We seek the biaxial strain in the (001) plane at which Si2Ge4SnPb (I-4) attains a strain normal to the plane of 1.73 % to within 0.20 %, determining it through r2SCAN calculations in GPAW. Because runs can be performed only at -2, -1, +1 and +2 %, the discussion that follows is confined to these settings.

Starting at +2 %, one obtains -1.58 %. The result so far was too low, and since a crystal that is stretched in a plane usually gets thinner across it, the next run used -1 %, which gave 0.80 %. Drawing a straight line through the last two points suggests roughly -2.2 %, so the run is made at the nearest setting, -2 %, which yields 1.60 %. The result is therefore close enough to the target, and the search concluded after three runs.